This section traces a search for the thickness of a film with (10-10) faces at which the electron affinity of AlN (wurtzite) equals 2.782 eV, within 0.010 eV, based on HSE06@PBE calculations performed in GPAW. The structures used here had previously been relaxed with PBE. Calculations are available only at the following settings: 5.4, 8.1, 10.9 and 13.6 Å.

The first run, at 10.9 Å, gives 2.689 eV.

This is too low, and a single run does not show which way to go, so a second run is made at 5.4 Å. It gives 2.823 eV.

The target lies between the results at 5.4 Å and 10.9 Å, so the next run is at 8.1 Å, between the two. It gives 2.777 eV.

This result, 2.777 eV at 8.1 Å, is within the tolerance, so 8.1 Å is the answer.

Taken together, the runs described above are shown in the table that follows, in the order they were completed.

| thickness (Å) | electron affinity (eV) |
|---|---|
| 10.9 | 2.689 |
| 5.4 | 2.823 |
| 8.1 | 2.777 |